For Fe3NiN (Pm-3m), we look for the pressure that gives a density of states at the Fermi level of 1.02 states/eV per atom (within 0.02 states/eV per atom). Calculations with PBEsol in SIESTA 5.4.2 will tell us. The available settings are 0, 1.5, 3 and 4.5 GPa. No values in between can be computed here.

We begin with a run at 0 GPa. It returns 0.97 states/eV per atom. We started at the extreme setting. The value was too low. So we can only move in one direction, and 3 GPa comes next. It gives 1.21 states/eV per atom. The runs at 0 GPa and 3 GPa sit on either side of the target. A setting between them is next: 1.5 GPa. It gives 1.01 states/eV per atom. The result lies within the tolerance. The search is over after three runs. An interpolation between runs puts exactly 1.02 states/eV per atom at roughly 1.58 GPa.

Here is the full list of runs. The order is the order of calculation.

```
pressure (GPa),DOS at the Fermi level (states/eV per atom)
0,0.97
3,1.21
1.5,1.01
```